Screening of crystals that contain chlorine for volume per atom

Calculations with r2SCAN+D4 in VASP are used to search 11 crystals that contain chlorine for a volume per atom of 25.11 Å³, within 0.30 Å³. One candidate is calculated at a time. Each candidate is listed below together with its known mean atomic mass.

| candidate | structure | mean atomic mass (u) |
|---|---|---|
| RbCl | rock salt | 60.5 |
| Ag5PS4Cl2 | Amm2 | 64.1 |
| BiSCl | Pnma | 92.2 |
| ZnSCl | P2_1/m | 44.3 |
| Zn3Bi2S2Cl8 | C2/m | 64.1 |
| Bi2SeSCl2 | Pmc2_1 | 100.0 |
| Au2ICl | P4mm | 139.1 |
| CuCl | zinc blende | 49.5 |
| LaClO | P4/nmm | 63.5 |
| HgCl | I4/mmm | 118.0 |
| Ag2ICl | P4mm | 94.5 |

Within crystals that contain chlorine, earlier results show a larger volume per atom for most of those with a higher mean atomic mass. This serves as a guide in choosing among the candidates.

1. For RbCl, the first candidate, the calculated volume per atom is 35.77 Å³.
2. Since the result exceeds the target, the next candidate should have a lower mean atomic mass. This is ZnSCl (44.3 u), which gives 18.78 Å³.
3. A straight line through the last two results puts the target at a mean atomic mass of about 50.3 u. Of the remaining candidates, CuCl comes nearest (49.5 u), and it gives 18.97 Å³.

After three runs, no untried candidate lies within the expected range of mean atomic mass, which runs from 49.5 u to 60.5 u. The nearest value recorded was 18.97 Å³, for CuCl. The search therefore ends here without a result.